This entry records a search for the biaxial strain in the (0001) plane at which Si2Ge (P-3m1) has a density of 3.317 g/cm³, to within 0.008 g/cm³. All runs use SevenNet-0 in SevenNet. It should be recorded that runs were possible at -2, -1, 0, +1 and +2 % and at no other settings.

At 0 %, the result was 3.340 g/cm³.

The present result is too high, and because stretching a crystal usually lowers its density, the appropriate side of the range is clear. The next run, at +2 %, returned 3.256 g/cm³.

The last two results, joined by a straight line, indicate roughly +0.5 %. At +1 %, the closest setting, the result was 3.299 g/cm³.

The target of 3.317 g/cm³ is bracketed by the results for 0 % and +1 %, which are neighbours among the available settings. Both miss the tolerance, so no setting is accepted. The result for +1 % is the closest, at 3.299 g/cm³. By linear interpolation the target would be reached at about +0.6 %.

The runs described above are listed below in the order in which they were carried out.

```
strain (%),density (g/cm³)
0,3.340
2,3.256
1,3.299
```